Among 8 crystals that contain niobium, the one with a longitudinal speed of sound of 5.94 km/s, within 0.04 km/s, is sought. The longitudinal speed of sound is calculated for one candidate at a time with optB88-vdW in VASP 6.6.1. The candidates are listed below together with their mean atomic masses, which are known in advance.

```
candidate,structure,mean atomic mass (u)
NbRe2,I4/mmm,155.1
NbAlRu2,Heusler,80.5
NbMo,CsCl type,94.4
NbNiSi,half-Heusler,59.9
NbGe2,I4/mmm,79.4
NbIr3,Cu3Au type,167.4
NbMo2,I4/mmm,94.9
TaNbW2,Heusler,160.4
```

Earlier results for crystals that contain niobium show that those with a higher mean atomic mass mostly have a lower longitudinal speed of sound. This was used to guide the choice of candidates.

The first candidate is TaNbW2, for which a longitudinal speed of sound of 4.73 km/s is obtained.

This result is too low, so a crystal with a lower mean atomic mass is taken next: NbGe2, with a mean atomic mass of 79.4 u. It gives 5.95 km/s.

As this value lies within the tolerance of the target, the search among the crystals was concluded with this candidate.